Using PET-OMat-S in UPET, we calculate the volume per atom of 14 crystals that contain gallium one by one until a value of 28.912 Å³, within 0.700 Å³, is found. The candidates and their known mean atomic mass are as follows.

| candidate | structure | mean atomic mass (u) |
|---|---|---|
| Ga4SbP3 | P6_3mc | 61.70 |
| Ga3Ge | Cu3Au type | 70.45 |
| Ga5Sb2As2P | R3m | 77.30 |
| GaAlN2 | I-42d | 31.18 |
| Zn3Ga3SbAs2S3 | Cm | 64.42 |
| Ga3SbAsP | P3m1 | 72.80 |
| Al2Ga2Sb3As | Amm2 | 79.20 |
| GaAlP2 | Pmmn | 39.66 |
| AlGaIn2N4 | Fmm2 | 47.80 |
| TaGaCd2P4 | Pmm2 | 74.92 |
| AlGa2In3Sb6 | C2 | 103.45 |
| Ga3SbP2 | P3m1 | 65.48 |
| Sc3GaInN5 | Cm | 38.94 |
| GaCuSe2 | P4/mmm | 72.80 |

Earlier results for crystals that contain gallium link a higher mean atomic mass to a larger volume per atom in most cases, and the candidates are chosen accordingly.

The calculation begins with GaCuSe2 and yields 18.744 Å³.

Since the result falls short of the target, the next candidate has a higher mean atomic mass. This is Al2Ga2Sb3As (79.20 u), which gives 28.422 Å³.

It is the crystal that was looked for, and the search ends here.